This search concerns Ba2MgI2Cl4 (I4/mmm). We want its volume per atom to come to 35.716 Å³, within 0.100 Å³, by choosing the pressure. Each setting is calculated with PET-MAD-S 1.6 in UPET 0.3.1. The runs are limited to 0, 0.5, 1, 1.5 and 2 GPa.

At 0 GPa, the first run gives 37.130 Å³. So far the result is too high. Since pressure lowers the volume per atom, we move to 1 GPa. The result is 35.684 Å³.

The target of 35.716 Å³ is met at 1 GPa, with 35.684 Å³. In total we made two runs. By interpolation between the runs, the value 35.716 Å³ lies at about 0.978 GPa.